## Matching a wanted volume per atom among crystals of space group I4/mmm

Which of 11 crystals of space group I4/mmm has a volume per atom of 10.678 Å³, within 0.500 Å³? We calculate the volume per atom for one candidate at a time, with PBE in VASP 6.6.1. Here are the candidates with their mean atomic mass, which is already known.

```
candidate   mean atomic mass (u)
Ta2WC3                        97
TiAl2Rh                       51
Hf2NbMo2C5                    70
HfAl3                         65
Nb4Ni4Si7                     54
Sc2BN3                        24
Y2Ga10Fe                      72
Zr2Cd                         98
Hg5Te4S                      155
Hf3BC2                        95
ZrV2N3                        39
```

Earlier results give a useful hint, at least for crystals of space group I4/mmm. The mean atomic masses and volumes per atom mostly move together. So a candidate with a higher mean atomic mass likely has a larger volume per atom.

The first candidate is Hf2NbMo2C5. Its volume per atom comes out at 11.382 Å³. That is too high. So the next crystal should have a lower mean atomic mass. We pick HfAl3, with 65 u. It gives 17.195 Å³. This goes the wrong way. HfAl3 did not follow the trend, which shows that the mean atomic mass alone does not decide. We continue. To bring the value down, we need a lower mean atomic mass. Sc2BN3 has 24 u and gives 10.836 Å³. The result is within the tolerance of the target value. This crystal is the answer.